At which strain along [001] under uniaxial stress does the volume per atom of ScTlF4 (P4/mmm) come to 18.12 Å³, within 0.02 Å³? This was determined from PET-MAD-S 1.6 calculations in UPET 0.3.1. Within this study, runs can be made at 0, +1, +2 and +3 % and at no other setting.

A first calculation at 0 % results in 17.81 Å³. At this stage the result was too low. It is known that stretching a crystal usually gives it more volume, so +1 % was chosen next, giving 17.96 Å³.

From a straight line through the two most recent points, the target lies at roughly +2.1 %. At +2 %, the closest setting available, we obtain 18.12 Å³. Since this result is within the tolerance, no further runs were needed. In total, the search took three runs.